Search among crystals that contain indium for a wanted band gap

The task was to find which of 14 crystals that contain indium had a band gap of 0.307 eV, within 0.060 eV. The band gap was calculated with LDA in SIESTA 5.4.2 for one candidate at a time. Before the search began, we collected the mean nearest-neighbour distance of each candidate from earlier calculations, as shown in the table.

| candidate | mean nearest-neighbour distance (Å) |
|---|---|
| ZnIn2O4 (spinel) | 2.05 |
| InAg5 (Pmm2) | 2.82 |
| In3Se2S (Cm) | 2.58 |
| InSn2N (P6_3/mmc) | 2.62 |
| GaIn6Sb7 (R3) | 2.75 |
| InSb (wurtzite) | 2.80 |
| KIn6Au4 (P-6m2) | 2.85 |
| ZrInNi2 (Heusler) | 2.67 |
| Y3Sc2In3N8 (Cm) | 2.29 |
| InAlSb2 (R3m) | 2.69 |
| Sc2InN3 (C2/c) | 2.20 |
| InAgS2 (R3m) | 2.48 |
| GaIn6P7 (R3) | 2.47 |
| InAlN2 (I-42d) | 1.95 |

Among crystals that contain indium, earlier results indicated that the band gap was mostly smaller where the mean nearest-neighbour distance was larger. The search was guided by this. We started with ZnIn2O4, which gave 1.384 eV. Because the last result was too high, In3Se2S, with a larger mean nearest-neighbour distance of 2.58 Å, was calculated next and gave 0.320 eV. This was the crystal we had been looking for, and the search ended there.